We asked at which pressure the lattice parameter a of LaAlO3 (cubic perovskite) reaches 3.712 Å, to within 0.003 Å, and answered this with LDA calculations in CP2K 2026.2. Runs could be performed only at 0, 3, 6, 9 and 12 GPa.

Starting at 0 GPa, we obtain 3.745 Å. At this point the value is too high. It is known that pressure usually shortens the lattice parameters. Following this, we chose 3 GPa, which gives 3.728 Å.

The linear estimate based on the last two runs is about 5.8 GPa. At 6 GPa, the nearest setting available, the result is 3.712 Å. This is within the tolerance of the target, and the search ends here.